For AgAuPd2 (C2/m), the mean nearest-neighbour distance is to be brought to 2.82 Å, within 0.01 Å, by choice of pressure. Each run is a calculation with PET-OMat-S in UPET 0.3.1. The calculations are restricted to the settings 0, 5, 10 and 15 GPa.

First run: 0 GPa, result 2.84 Å.

The last result is too high, and pressure usually brings the atoms closer together. Accordingly, 5 GPa is tried next. It yields 2.82 Å. The result lies within the tolerance, and the search stops here, after two runs.